The search covers 12 crystals that contain molybdenum and looks for a volume per atom of 20.861 Å³ within 0.200 Å³. Each candidate is calculated in turn with r2SCAN+D3(BJ) in VASP. Each candidate is listed with its known mean atomic mass:

| candidate | structure | mean atomic mass (u) |
|---|---|---|
| WMoTeSe3 | P3m1 | 107 |
| NbMoSe4 | P-3m1 | 84 |
| ReWMo2S8 | Pmm2 | 68 |
| Mo2Se3S | P2/m | 77 |
| WMoSe4 | P-6m2 | 99 |
| W2MoSeS5 | Cm | 78 |
| WMo3S8 | Imm2 | 61 |
| HfW2MoSe8 | P1 | 106 |
| W3MoS12 | P4 | 65 |
| TiMoTe4 | Pmn2_1 | 109 |
| Mo2Se3S | Imm2 | 77 |
| WMoTe2Se2 | Pmn2_1 | 115 |

Earlier results for crystals that contain molybdenum indicate that those with a higher mean atomic mass mostly have a larger volume per atom, and the search uses this.

1. WMoTeSe3 comes first and gives 21.657 Å³.
2. To lower the result, HfW2MoSe8 is tried, with a lower mean atomic mass of 106 u. It gives 21.235 Å³.
3. Since the value is too high, the next candidate is WMoSe4, whose mean atomic mass is lower (99 u). Result: 20.503 Å³.

The search ended without a match. Based on the results so far and the search rule, the wanted crystal should have a mean atomic mass between 99 u and 106 u, but no untried candidate falls in that range. The closest result was that of WMoSe4, at 20.503 Å³.